Calculations with PBEsol, run in VASP 6.6.1, are used here to find the shear strain between [11-20] and [1-100] that brings the mean nearest-neighbour distance of Al3GaO6 (R3) to 1.8692 Å within 0.0006 Å. Here the choice is restricted: a run can be set up at 0, +1.5, +3 and +4.5 %, but nowhere else.

A first calculation is made at 0 %. It returns 1.8731 Å. With the first run at a limit of the range and its value too high, the remaining candidates all lie on one side. Trying +1.5 % next gives 1.8693 Å. This lands close enough to the target of 1.8692 Å, and the search stops there.